We have 8 crystals that contain sulfur and want one with a band gap of 3.064 eV, give or take 0.100 eV. Each candidate gets its own PBEsol+D3 calculation in SIESTA 5.4.2.

The following table gives the known mean atomic mass of each candidate.

```
candidate,structure,mean atomic mass (u)
RbHS,P2_1/m,39.51
AlAgS2,I-42d,49.74
MgS,wurtzite,28.18
CdAu2SnS4,I-42m,94.16
Zn3CdSe2S2,Cmm2,66.33
BiSCl,Pnma,92.16
Ga2SeS,P6_3mc,62.62
Sb4Te5S,Pm,115.71
```

For crystals that contain sulfur, earlier results link the two properties in opposite directions: where the mean atomic mass is higher, the band gap is mostly smaller. That pattern steers the search.

For AlAgS2, the first candidate, the calculation returns 2.068 eV. Too low. We turn to MgS, whose mean atomic mass is lower at 28.18 u, and obtain 3.383 eV. A straight line through the last two results puts the target at a mean atomic mass of about 33.41 u. Of the remaining candidates, RbHS comes nearest with 39.51 u, and it gives 3.060 eV. With that, the search finds its crystal and ends.